# Screening crystals of three elements by maximum zone-centre phonon frequency without LO shift

MACE-MPA-0 calculations in MACE, one candidate at a time, are used to find which of 12 crystals of three elements has a maximum zone-centre phonon frequency without LO shift of 98.17 cm⁻¹ to within 20.00 cm⁻¹.

The table lists the volume per atom of each candidate, taken from earlier calculations.

```
candidate          volume per atom (Å³)
Ge4Te3Se (P4/mmm)                25.967
NbCrSe4 (Cmmm)                   22.451
VWAs2 (P-3m1)                    15.520
Co2NiPd (R-3m)                   12.278
Ga2GeTe4 (I-4m2)                 28.120
CeY2H9 (P-3m1)                    9.066
ScIn3O6 (P-3m1)                  13.684
LaYSb2 (R-3m)                    32.545
ZrTi3Se8 (Cmmm)                  24.410
CdPbTe2 (C2/m)                   31.972
ScAuSn (P6_3/mmc)                20.852
Ta2NbC3 (I4/mmm)                 11.273
```

The choice of candidates follows a trend seen earlier for crystals of three elements. Those with a larger volume per atom mostly have a lower maximum zone-centre phonon frequency without LO shift.

1. Run 1, ZrTi3Se8: 240.93 cm⁻¹.
2. Too high, so a crystal with a larger volume per atom is next: Ga2GeTe4 (volume per atom 28.120 Å³). It gives 154.24 cm⁻¹.
3. From the last two results on a straight line, the target lies at about 30.520 Å³ in volume per atom. The run on CdPbTe2 (31.972 Å³) gives 102.31 cm⁻¹.

This crystal is the one that was looked for, and the search ends.